**Setting the transverse strain of GeSn (Imm2) through the choice of strain along [010] under uniaxial stress**

We want the strain along [010] under uniaxial stress at which GeSn (Imm2) has a transverse strain of −0.233 %, to within 0.050 %. The runs use r2SCAN in VASP. The available settings are -2, -1, +1 and +2 %. There are no runs at any other setting.

At −2 %, the result is 0.470 %.

Current value: too high. The physics says that a crystal that is stretched in one direction usually shrinks across it, so the next setting is +1 %, and it yields −0.236 %. That meets the target of −0.233 % within the tolerance, which ends the search.